The task here is to find the strain along [1-100] under uniaxial stress at which the minimum optical phonon frequency of TiSiC2 (P6_3mc) comes to 80.34 cm⁻¹, within 0.50 cm⁻¹. We answer it by calculation with SevenNet-l3i5 in SevenNet. For this question the available settings are -4.5, -3, -1.5 and 0 %, and the answer must be drawn from among them.

Starting at 0 %, we find 87.63 cm⁻¹. The first run used a setting at one end of the available range, and its value came out too high. Only the settings on one side of it therefore remain, and the next is −1.5 %, which gives 84.19 cm⁻¹.

A linear estimate from the last two runs places the target near −3.2 %. We take the nearest available setting, −3 %, and obtain 80.60 cm⁻¹. The result meets the target of 80.34 cm⁻¹ within the tolerance, which ends the search after three runs.